## Searching among point defects in crystals that contain arsenic for a prescribed change in volume per atom

We search 9 point defects in crystals that contain arsenic for one with a change in volume per atom of 0.7 % to within 0.1 %, computing each candidate in turn with PET-OMat-S+D3(BJ) in UPET. Previous calculations provide the following values of distance to the site's neighbours for the candidates:

```json
[
  {"candidate": "AlGa2Sb2As", "crystal structure": "Cmc2_1", "defect": "12.5% Te", "mean distance to neighbours (Å)": 2.7304},
  {"candidate": "KHgAs", "crystal structure": "P6_3/mmc", "defect": "5.56% Sn", "mean distance to neighbours (Å)": 2.7166},
  {"candidate": "Al5GaAs3P3", "crystal structure": "P3m1", "defect": "S-doped, cell of 36 atoms", "mean distance to neighbours (Å)": 2.4489},
  {"candidate": "In6SbAs2P3", "crystal structure": "P3m1", "defect": "Sn-doped, cell of 36 atoms", "mean distance to neighbours (Å)": 2.7546},
  {"candidate": "Ga5InAs6", "crystal structure": "P3m1", "defect": "Ge-doped, cell of 48 atoms", "mean distance to neighbours (Å)": 2.5048},
  {"candidate": "Al2SbAs", "crystal structure": "Cm", "defect": "8.33% Ge", "mean distance to neighbours (Å)": 2.6242},
  {"candidate": "B2SbAs", "crystal structure": "R3m", "defect": "Si-doped, cell of 28 atoms", "mean distance to neighbours (Å)": 2.0288},
  {"candidate": "Ga6As5P", "crystal structure": "P3m1", "defect": "Zn-doped, cell of 36 atoms", "mean distance to neighbours (Å)": 2.4184},
  {"candidate": "As4P3Cl3", "crystal structure": "Pc", "defect": "Sb-doped, cell of 40 atoms", "mean distance to neighbours (Å)": 2.6556}
]
```

Prior data on point defects in crystals that contain arsenic link a larger distance to the site's neighbours with a larger change in volume per atom in most cases. This relation directs the search.

Starting with Zn-doped Ga6As5P, we obtain a change in volume per atom of −0.2 %.

To raise the result, the search moves to a larger distance to the site's neighbours with Al2SbAs with 8.33% Ge (2.6242 Å), which gives 0.2 %.

Too low: the next candidate needs a larger distance to the site's neighbours. AlGa2Sb2As with 12.5% Te, at 2.7304 Å, yields 0.7 %.

This crystal meets the target of 0.7 % within the tolerance, so the search stops here.